**Crystals that contain indium screened for a target band gap**

The aim is to identify, among 15 crystals that contain indium, one whose band gap equals 1.833 eV within 0.100 eV. Each candidate is calculated separately in SIESTA using PBE. All structures used here were previously relaxed with PBEsol. The values of the mean atomic mass, known beforehand for all candidates, are given in the table below.

```
candidate     structure  mean atomic mass (u)
Sc4In2O9             Cm                  36.9
Sc9AlIn2N12        C2/m                  34.6
YSc3AlInN6         Pmm2                  37.5
Sc2Al2InN5         C2/m                  32.9
Nb2InC         P6_3/mmc                  78.2
GaIn2Sb3           P3m1                 110.8
In3AsN2            Imm2                  74.6
GaInN2             P3m1                  53.1
ScAl2InO6            R3                  31.0
In3SbAsP           P3m1                  95.4
ScInN2           P4/mmm                  46.9
InAg3        Cu3Au type                 109.6
Al3InCd2O8           Cm                  39.2
GaInO3             Pnma                  46.5
Al2In2As3N          R3m                  65.3
```

Previous results for crystals that contain indium suggest that the band gap is mostly smaller when the mean atomic mass is higher, and the candidates are chosen accordingly. Al2In2As3N is taken as the starting candidate, and its band gap is found to be 0.000 eV. Too low. The search turns to ScAl2InO6, whose mean atomic mass of 31.0 u is lower, and finds 3.521 eV. Linear estimation from the two latest results points to a mean atomic mass near 47.4 u. The remaining candidate closest to this is ScInN2 (46.9 u), for which the result is 0.641 eV. The straight line defined by the last two results meets the target at a mean atomic mass of approximately 40.3 u. The next calculation is therefore for Al3InCd2O8, whose mean atomic mass of 39.2 u is the closest available, and it gives 1.218 eV. From the last two results, a linear estimate suggests a mean atomic mass of about 31.0 u. The nearest candidate still available is Sc2Al2InN5, with a mean atomic mass of 32.9 u. It returns 1.757 eV. This lies within the tolerance around the target of 1.833 eV, so this crystal is the one sought. The search required five runs.